### Searching among crystals of space group Cmcm for a given lattice parameter c

The task: find which of 8 crystals of space group Cmcm reaches a lattice parameter c of 6.61 Å, within 0.03 Å, calculating one candidate at a time with PBE+U in SIESTA 5.4.2. Known values of mean atomic mass for the candidates:

| candidate | mean atomic mass (u) |
|---|---|
| CuSeO4 | 34 |
| TaVO5 | 45 |
| FeSO4 | 25 |
| MnSO4 | 25 |
| CdSeO4 | 43 |
| TaNbO5 | 51 |
| MgSeO4 | 28 |
| TiSiO4 | 23 |

The choice is guided by earlier results for crystals of space group Cmcm: where the mean atomic mass is higher, the lattice parameter c is mostly larger as well. The first candidate is TaNbO5, with a lattice parameter c of 7.48 Å. The value is too high, so FeSO4 is tried next for its lower mean atomic mass of 25 u. It gives 6.61 Å. The search therefore ends here with the crystal sought.